Biaxial strain in the (001) plane and the density of Ga3AlN4 (P-43m)

For Ga3AlN4 (P-43m), which biaxial strain in the (001) plane gives a density of 5.48 g/cm³ within 0.01 g/cm³? Calculations with r2SCAN+D3(BJ) in GPAW 26.7.0 decide. The admissible settings are -2, -1, 0, +1 and +2 %, and no others.

First run, at 0 %: 5.38 g/cm³. The value so far is too low. Since stretching a crystal usually lowers its density, the next setting is -2 %, on the side this indicates. It gives 5.48 g/cm³. That meets the target of 5.48 g/cm³ within the tolerance, so no further run is needed.